B2SbP (R3m): determination of the biaxial strain in the (0001) plane required for a specified volume per atom

The aim is to establish, by PBEsol calculations in VASP, the biaxial strain in the (0001) plane at which the volume per atom of B2SbP (R3m) equals 14.930 Å³ to within 0.040 Å³. Calculations can only be run at the following settings: 0, +1, +2 and +3 %.

The first run, at 0 %, gives 14.667 Å³.

With the current result too low, the search moves to +1 %, because stretching a crystal usually gives it more volume. The new value is 14.922 Å³. The value falls within tolerance, which concludes the search after two runs.